The search seeks, among 13 crystals that contain silicon, one with a band gap of 3.22 eV to within 0.20 eV, calculating each candidate in turn with AM05 in SIESTA.

From earlier calculations, the candidates have the following mean nearest-neighbour distances.

| candidate | mean nearest-neighbour distance (Å) |
|---|---|
| Si2SnO6 (C2) | 1.67 |
| MoSi2 (I4/mmm) | 2.59 |
| NiPt3Si4 (Pm) | 2.37 |
| Si3Sn (R3m) | 2.42 |
| Y2AlSi2Pb (C2/m) | 2.78 |
| Si2Ge (I-4m2) | 2.39 |
| Si5Ge (I-4m2) | 2.37 |
| Si3N4 (P6_3/m) | 1.74 |
| Pd2Si (P-62m) | 2.47 |
| Si8GeSn6C (Cm) | 2.36 |
| RuSi2 (fluorite) | 2.44 |
| Zr3SiGe2N8 (Pm) | 1.89 |
| ZrSiO4 (F-43m) | 1.69 |

The choice is guided by earlier results for crystals that contain silicon, in which the band gap is mostly smaller where the mean nearest-neighbour distance is larger. For Zr3SiGe2N8, the first candidate, the band gap comes out as 1.90 eV. To raise the result, Si2SnO6, with a smaller mean nearest-neighbour distance of 1.67 Å, is calculated next: 3.20 eV. It is thus the crystal sought, found after two runs.